At which pressure does the lattice parameter a of Li2GaAu (F-43m) reach 5.9165 Å, within 0.0200 Å? Calculations with r2SCAN in GPAW answer this. Calculations are available only at 0, 5, 10 and 15 GPa.

The first run, at 0 GPa, gives 6.1924 Å. So far the result is too high, and pressure usually shortens the lattice parameters. The search therefore continues with 5 GPa, giving 6.0639 Å. The last two runs, joined by a straight line, point to about 10.7 GPa. At 10 GPa, the nearest available setting, the value is 5.9669 Å. Continuing in the same direction, a run at 15 GPa gives 5.8889 Å. The search ends without a match. Settings 10 GPa and 15 GPa are neighbours whose results enclose 5.9165 Å, yet both miss the tolerance. The best available is 15 GPa (5.8889 Å), and interpolating between the two gives about 13.2 GPa.